We have 9 crystals of space group R-3m that contain chlorine. We want one with a minimum optical phonon frequency of 157 cm⁻¹, give or take 5 cm⁻¹. Each candidate is calculated separately with rev-vdW-DF2 in VASP.

Here is a table of the mean nearest-neighbour distance for all candidates. The values come from earlier calculations.

| candidate | mean nearest-neighbour distance (Å) |
|---|---|
| La2GeCl2 | 2.97 |
| FeCl2 | 2.45 |
| SnPbCl4 | 2.90 |
| MnCl2 | 2.53 |
| Zn3CdCl8 | 2.50 |
| CdCl2 | 2.66 |
| CaCl2 | 2.75 |
| NiCl2 | 2.38 |
| ZnCl2 | 2.47 |

Here is a useful pattern from earlier results. Among crystals of space group R-3m that contain chlorine, the minimum optical phonon frequency is mostly lower when the mean nearest-neighbour distance is larger. This guides the search.

1. The search starts at CdCl2. There the minimum optical phonon frequency is 127 cm⁻¹.
2. This result is too low. So we pick a crystal with a smaller mean nearest-neighbour distance. We choose MnCl2, whose mean nearest-neighbour distance is 2.53 Å. It gives 137 cm⁻¹.
3. This falls short of the target. Next we look for a smaller mean nearest-neighbour distance. We take FeCl2, whose mean nearest-neighbour distance is 2.45 Å. It yields 148 cm⁻¹.
4. A linear estimate from the last two results places the target near a mean nearest-neighbour distance of 2.38 Å. The closest remaining candidate is NiCl2, at 2.38 Å, giving 168 cm⁻¹.

After four runs, the search has not found the crystal it was looking for. The search rule and the results so far both point to a mean nearest-neighbour distance between 2.38 Å and 2.45 Å. We checked the remaining candidates against this range. None of them falls inside it. For comparison, the closest result was 148 cm⁻¹, for FeCl2.